The task is to find out at which biaxial strain in the (001) plane the mean nearest-neighbour distance of BaSrTi2O6 (Cm) equals 2.024 Å, within 0.002 Å, using calculations with PBEsol in VASP. For this question, the runs are limited to 0, +1.5, +3 and +4.5 %. Other settings cannot be computed here.

We start at 0 % and get 2.060 Å. Here is what we know so far: the first run used the end of the range, and its value is too high. The remaining settings all lie on one side of it. Trying +3 % next, we get 2.037 Å. The linear estimate from the last two runs is about +4.7 %. The closest setting we can use is +4.5 %, which gives 2.025 Å. This result is within the tolerance, and we are done after three runs.